One of 14 films with (110) faces is wanted with an electron affinity of 1.858 eV, within 0.100 eV. Candidates are calculated one at a time with LDA, using GPAW. Each candidate's mean nearest-neighbour distance has been calculated before, and those values are collected below.

```
candidate         crystal structure                    film  mean nearest-neighbour distance (Å)
Zn2Ge2BiAs3(110)                  –  8 Å, Bi at the surface                                2.417
GaAs(110)                         –  8 Å, As at the surface                                2.427
AlAs(110)               zinc blende                  10.0 Å                                2.424
BaS(110)                  rock salt                   4.4 Å                                2.905
ZnTe(110)               zinc blende                   8.5 Å                                2.547
RbKCl2(110)                  P4/mmm                   6.3 Å                                3.048
BeSe(110)               zinc blende                   5.4 Å                                2.153
BP(110)                           –   8 Å, P at the surface                                1.907
Na2S(110)              antifluorite                  20.3 Å                                2.737
AgGaS2(110)                   I-42d                   5.9 Å                                2.279
SrF2(110)                  fluorite                   8.0 Å                                2.388
AlP(110)                zinc blende                   9.6 Å                                2.328
InAlN2(110)                   I-42d                   8.2 Å                                1.900
ZrO2(110)                  I4_1/amd                   4.2 Å                                1.944
```

Earlier results for films with (110) faces offer a useful guide: among them, a larger mean nearest-neighbour distance mostly goes with a smaller electron affinity. That pattern shapes the choice of which candidate to try.

1. The first candidate is AgGaS2(110), and its electron affinity comes out at 4.562 eV.
2. That is too high, so the next candidate should have a larger mean nearest-neighbour distance: BaS(110), with 2.905 Å. It gives 1.753 eV.
3. Since the value is below the target, the search moves to a crystal with a smaller mean nearest-neighbour distance, namely Na2S(110) (2.737 Å), which gives 2.596 eV.

After three runs, the search ends without a match. Judging by the results gathered so far and the rule that steered the search, the crystal we are looking for should have its mean nearest-neighbour distance somewhere between 2.737 Å and 2.905 Å, yet none of the candidates still untried falls in that window. The nearest result came from BaS(110), at 1.753 eV.